Among 8 crystals of four elements, I looked for an elastic constant C33 of 33 GPa to within 6 GPa, calculating one candidate at a time with PET-MAD-S 1.6 in UPET 0.3.1. I started from earlier calculations, which provide the volume per atom of every candidate, as listed below.

| candidate | volume per atom (Å³) |
|---|---|
| MgPbTeSe (R3m) | 27.758 |
| LuGaIn2O6 (R3) | 12.049 |
| BaNa4S2Cl2 (P4/mmm) | 29.774 |
| ZnSnTeSe (P4/mmm) | 25.460 |
| Sc6GaBiC2 (P4/mmm) | 18.308 |
| Ga2InAsN2 (P3m1) | 16.245 |
| GaAuAsP (R3m) | 21.974 |
| GeSnPb2C2 (P3m1) | 21.585 |

For crystals of four elements, earlier results show a clear tendency: a larger volume per atom mostly comes with a lower elastic constant C33. I let this guide the choice.

I began with ZnSnTeSe and got 86 GPa. The value is too high, so the next candidate has a larger volume per atom: BaNa4S2Cl2, at 29.774 Å³, giving 37 GPa. That meets the target of 33 GPa, so this crystal is the one.